## Finding the biaxial strain in the (010) plane that gives SiO2 (C2/c) a desired density

This section seeks the biaxial strain in the (010) plane at which SiO2 (C2/c) attains a density of 2.06 g/cm³, to within 0.01 g/cm³, using PBE as implemented in GPAW. Calculations are available only at -1.6, -0.8, 0, +0.8 and +1.6 %, so the answer can be given only in terms of these settings.

The first setting tried is 0 %, which gives 2.14 g/cm³. It is established that stretching a crystal usually lowers its density. As the value found up to this point is too high, the search continued at +0.8 %, where the calculation gave 2.10 g/cm³. A linear estimate from the two latest runs gives about +1.60 % for the target, and the nearest available setting, +1.6 %, produces 2.06 g/cm³. Since this agrees with the target of 2.06 g/cm³ within the tolerance, no further runs are needed.